Here is our question. At which biaxial strain in the (0001) plane does the density of Ge2Sn (P-6m2) reach 5.352 g/cm³, within 0.010 g/cm³? We answer it with GFN1-xTB calculations in tblite. Only the following settings can be chosen for a run: -1, 0, +1 and +2 %.

At 0 %, the first calculation yields 5.425 g/cm³. The current value is too high. Here the physics helps, since stretching a crystal usually lowers its density. The next setting is therefore +1 %. It gives 5.353 g/cm³. This is within the tolerance. So the search stops here.